Determination of the biaxial strain in the (001) plane required for a target volume per atom in WMo2N3 (Cmc2_1)

Calculations at the PET-OMAD-S level with UPET 0.3.1 were used to find the biaxial strain in the (001) plane for which the volume per atom of WMo2N3 (Cmc2_1) equals 9.94 Å³ to within 0.01 Å³. Runs can be performed only at the settings -0.75, 0, +0.75 and +1.5 %, and no intermediate values are accessible.

A first run at 0 % gave 9.84 Å³. The value obtained so far was too low. Since stretching a crystal usually gives it more volume, the search moved to +0.75 %, which gave 9.94 Å³. This result agrees with the target within the tolerance, so that no further runs were required.